Calculations (r2SCAN, VASP) are used to find at which thickness of a film with (001) faces the electron affinity of YbS (rock salt) equals 2.429 eV, to within 0.010 eV. Only the settings 8.5, 11.3, 14.1 and 17 Å are available for calculation.

Run 1, at 14.1 Å: 2.478 eV. Above target. To learn the direction, 17 Å is tried next: 2.512 eV. Moving the other way, to 8.5 Å, a value of 2.303 eV is obtained. The runs at 8.5 Å and 14.1 Å lie on either side of the target, so 11.3 Å is tried. 2.427 eV is obtained. The value is within the tolerance, and the search was stopped here, after four runs.

The table below lists each run described above, in the sequence in which it was made.

```
thickness (Å)  electron affinity (eV)
14.1                            2.478
17                              2.512
8.5                             2.303
11.3                            2.427
```